Calculations with PBEsol, performed in Quantum ESPRESSO, are used to find the pressure at which BaSe (rock salt) has a volume per atom of 33.7 Å³, allowing a deviation of 0.1 Å³. Calculations are available only at the settings 0, 1, 2 and 4 GPa.

At 0 GPa, the first calculation yields 35.2 Å³.

The value so far is too high. Since pressure lowers the volume per atom, the next run used 1 GPa, which gave 34.4 Å³.

A straight line through the last two runs reaches the target at about 1.9 GPa. The nearest available setting is 2 GPa, which gives 33.7 Å³.

Since this value is within the tolerance of the target value, no further runs are needed.